Among 15 crystals of space group Cmmm that contain silicon, the target is a density of 4.9 g/cm³ to within 0.1 g/cm³. Calculations use PET-OMat-S in UPET and treat one candidate at a time.

Known values of mean atomic mass for all candidates:

| candidate | mean atomic mass (u) |
|---|---|
| ZrHfTi4V2Si8 | 49 |
| ZrSi3O8 | 25 |
| Ni3PdSi8 | 42 |
| Ir3RuSi8 | 75 |
| ZrTi2NbSi4 | 49 |
| TbNi4Si | 70 |
| Co3Si2Ge | 51 |
| TaWSi4 | 80 |
| TiTaSi2 | 71 |
| RuMo3Si8 | 51 |
| MoSiGe | 66 |
| ZrTaCo4Si4 | 62 |
| VMoSi2 | 51 |
| NiRu3Si8 | 49 |
| CoMoSi4 | 45 |

For crystals of space group Cmmm that contain silicon, earlier results indicate that the density is mostly higher where the mean atomic mass is higher. The choice of candidates follows this trend. The first candidate is MoSiGe, with a density of 7.5 g/cm³. Since the value is above the target, the next candidate has a lower mean atomic mass: Ni3PdSi8 at 42 u, giving 5.0 g/cm³. This is the crystal the search was looking for.